Calculations with PET-OMAD-S in UPET are used to find the pressure at which Si2N2O (Cmc2_1) attains a density of 3.23 g/cm³, to within 0.02 g/cm³. Runs can be carried out at 0, 5, 10 and 15 GPa, and at no other setting.

A first calculation at 10 GPa yields 3.07 g/cm³. Physical reasoning fixes the next step. The present value is too low, and pressure raises the density, so the search continues with 15 GPa, giving 3.22 g/cm³. This satisfies the tolerance, which concludes the search.